# Finding the biaxial strain in the (0001) plane at which Si3Ge5C2 (R3m) reaches a set in-plane stress

This search looks for the biaxial strain in the (0001) plane at which the in-plane stress of Si3Ge5C2 (R3m) equals −3.5 GPa within 0.4 GPa. Each run is a PBEsol calculation in VASP. Calculations can be run at -3, -1.5, +1.5 and +3 %, but not at values in between or beyond these.

Starting at +1.5 %, I get 2.4 GPa. The value so far is too high. Since more stretching needs more tensile stress, I moved to −1.5 %, which gave −2.6 GPa. That moved toward the target without reaching it. I continue in the same direction to −3 % and get −4.8 GPa. The search ends without a match. The target of −3.5 GPa lies between the results for −3 % and −1.5 %, two neighbouring settings, but neither result is within the tolerance. The closest is −1.5 %, with −2.6 GPa. A straight line between the two results reaches the target at about −2.1 %.